Using MACE with MACE-MPA-0, the workflow calculates the shear modulus of 11 crystals that contain strontium one by one until it finds a value of 59.57 GPa, within 2.00 GPa.

As a starting point, the workflow draws on earlier calculations of the formation energy, listed here for every candidate.

| candidate | structure | formation energy (eV/atom) |
|---|---|---|
| Sr2TiRuO6 | Fm-3m | −2.62 |
| SrCaAg4O4 | C2 | −1.27 |
| SrCd2P2 | P-3m1 | −0.61 |
| BaSrTi2O6 | Fm-3m | −3.25 |
| SrHf2PbO6 | Pmm2 | −3.13 |
| BaSrZr2O6 | Amm2 | −3.37 |
| SrNb2PbO6 | P4/mmm | −2.50 |
| Sr3Ta2NbO9 | P-3m1 | −2.99 |
| SrMgCuAs2 | P3m1 | −0.66 |
| SrCaO2 | P-6m2 | −2.85 |
| SrAlGaTe4 | I222 | −0.81 |

Earlier results for crystals that contain strontium indicate that a higher formation energy mostly goes with a lower shear modulus, and the workflow uses this to choose among the candidates. The search starts with SrMgCuAs2, and the calculation gives 25.66 GPa. With the last result too low, SrNb2PbO6 is chosen next for its lower formation energy of −2.50 eV/atom. Its calculation gives 57.12 GPa. Drawing a straight line through the two most recent results places the target near a formation energy of −2.64 eV/atom. The nearest remaining crystal is Sr2TiRuO6, at −2.62 eV/atom, which yields 68.68 GPa. The search finishes without success after three runs. The computed values, read together with the selection rule, narrow the expected formation energy to the range from −2.62 eV/atom to −2.50 eV/atom, and no candidate that has not yet been run lies within it. The closest of the completed calculations was for SrNb2PbO6, which gave 57.12 GPa.